Which thickness of a hydrogen-capped film with (11-20) faces brings Si3Sn (P3m1) to the wanted minimum direct gap

Here is how I looked for the thickness of a hydrogen-capped film with (11-20) faces that brings the minimum direct gap of Si3Sn (P3m1) to 1.89 eV, within 0.07 eV. All runs used PBEsol in the unnamed code. The setup allows runs at 4, 6, 8 and 10 Å, but not at any other setting.

I started at 4 Å, which gave 2.92 eV.

After the first result came back too high at an end of the range, the search could only go one way. 8 Å was next in line and returned 1.86 eV. That was close enough, so the search ended after two runs.